### Finding a match in effective hole mass among crystals that contain bismuth

I wanted one of 12 crystals that contain bismuth with an effective hole mass of 2.501 mₑ, within 0.050 mₑ. The candidates were calculated one by one with GLLB-SC in GPAW. The atomic positions and cells were relaxed with PBE+D3(BJ) first, and the calculations here were run on those structures. For each candidate, the band gap is already available from earlier calculations:

| candidate | structure | band gap (eV) |
|---|---|---|
| Bi2Te2S | R3m | 1.20 |
| InBiSe3 | R3m | 1.24 |
| YBiI6 | R3 | 4.51 |
| PbBi4Te7 | P-3m1 | 0.70 |
| Bi2Sb2Te4SeS | Cm | 0.69 |
| Bi3SbTe3S3 | Pm | 0.63 |
| BiSeCl | Pnma | 2.96 |
| ScBiTeSe2 | R3m | 2.05 |
| Bi2Sb2Te5Se | Pm | 0.48 |
| BiAsS2I2 | Pmc2_1 | 2.45 |
| BiSbI6 | P312 | 2.95 |
| Bi3SbTe4Se2 | Cm | 0.67 |

Among crystals that contain bismuth, the earlier data show band gap and effective hole mass mostly rising together: a larger band gap usually means a larger effective hole mass. The choice of candidates follows that. I started with InBiSe3, which gives 0.456 mₑ. The value falls short, so the search moves to a larger band gap. BiSeCl, with 2.96 eV, comes out at 1.267 mₑ. That's too low, so next is a crystal with a larger band gap: YBiI6, at 4.51 eV. It gives 2.496 mₑ. YBiI6 comes out at 2.496 mₑ, which is close enough to 2.501 mₑ. The search took three runs.